The question is at which pressure the minimum optical phonon frequency of SrPd2As2 (I4/mmm) reaches 31 cm⁻¹, within 1 cm⁻¹, and r2SCAN calculations in VASP are used to find it. Only 0, 2, 4 and 8 GPa are available as settings for the runs.

At 8 GPa, the first result is 57 cm⁻¹. The first run used the setting at the very end of the range, and its result was too high, so the search continued with the settings on the only side left, beginning with 2 GPa. It gave 40 cm⁻¹.

Following a linear estimate based on the last two runs, the target lies near −1.2 GPa. The nearest available choice, 0 GPa, gives 31 cm⁻¹. This is close enough to 31 cm⁻¹: 0 GPa gives 31 cm⁻¹, found in three runs.